Here we search for one setting. What strain along [110] under uniaxial stress brings the minimum optical phonon frequency of HfO2 (P4_2/nmc) to 43.7 cm⁻¹? We accept any result within 3.0 cm⁻¹. The runs use the unnamed code with r2SCAN. We can only run the calculation at a fixed set of settings. These are -1, 0, +1 and +2 %.

We start at 0 %. The result is 59.6 cm⁻¹. We are too high, and one point says nothing about the slope. Next we run at -1 %, and get 66.9 cm⁻¹. Fit a straight line to the last two points. The target falls at roughly +2.2 %. So we run at +2 %, the nearest setting. We get 11.8 cm⁻¹.

Now the target is bracketed. It falls between the values at 0 % and +2 %. We run at +1 %, in between. The result is 43.6 cm⁻¹. This is within the tolerance, and the search ends. In total we made four runs. If we interpolate between runs, the exact value of 43.7 cm⁻¹ falls at about +0.99 %.